We determine the strain along [0001] under uniaxial stress at which the minimum direct gap of ZrCdSeC (P3m1) reaches 1.711 eV within 0.007 eV, using HSE06 calculations in VASP. Geometry relaxation had been carried out with PBE before these calculations. We considered exclusively the values -2, -1, 0, +1 and +2 %.

Starting from 0 %, the result is 1.752 eV.
This is too high, and one run does not indicate the direction, so a second run at -1 % follows. It gives 1.787 eV.
Following a straight line through the latest pair of runs points to roughly +1.2 %. The calculation at +1 % returns 1.714 eV.
This value is within the tolerance, and the search stops here after three runs.